This section identifies a crystal among 11 crystals of space group P4/mmm whose transverse speed of sound equals 2.91 km/s within 0.08 km/s. Each candidate is calculated in turn with PBEsol in the unnamed plane-wave code. Earlier calculations provide the mean nearest-neighbour distance of each candidate, listed in the following table.

```
candidate	mean nearest-neighbour distance (Å)
In6Rh	2.88
Y2ZnPt	3.00
HfTiPd6	2.74
Ta5Mo3	2.75
Al4CuIr5	2.55
Al2CoRu	2.51
NiRu	2.56
HfSF2	2.15
Al6Ni3PtRu2	2.52
Sc2InN3	2.23
W3Mo	2.73
```

The choice of candidates follows a trend seen in earlier results for crystals of space group P4/mmm. In these, a larger mean nearest-neighbour distance usually comes with a lower transverse speed of sound.

The first candidate is Al6Ni3PtRu2, whose transverse speed of sound comes out at 3.32 km/s.

This is too high, so we turn to a crystal with a larger mean nearest-neighbour distance: NiRu, with a mean nearest-neighbour distance of 2.56 Å, gives 3.46 km/s.

NiRu departs from the expected trend and moves the value away from the target. Other factors than the mean nearest-neighbour distance play a role, and the search continues. A larger mean nearest-neighbour distance should lower the result, so we calculate W3Mo, with 2.73 Å, and find 2.94 km/s.

The value matches the target of 2.91 km/s within the tolerance, so this crystal ends the search after three runs.